To find the strain along [11-20] under uniaxial stress that gives SiGe2Sn (P3m1) a volume per atom of 25.74 Å³ (within 0.04 Å³), I ran the unnamed code with PBE at several settings. We can only run it at -2.4, -1.2, 0, +1.2 and +2.4 %.

I began with a run at +1.2 %. It came out at 26.09 Å³.

The value so far is too high. We know that stretching a crystal usually gives it more volume. So I tried −1.2 % next. It gives 25.72 Å³.

This lies within the tolerance of the target. The search took two runs.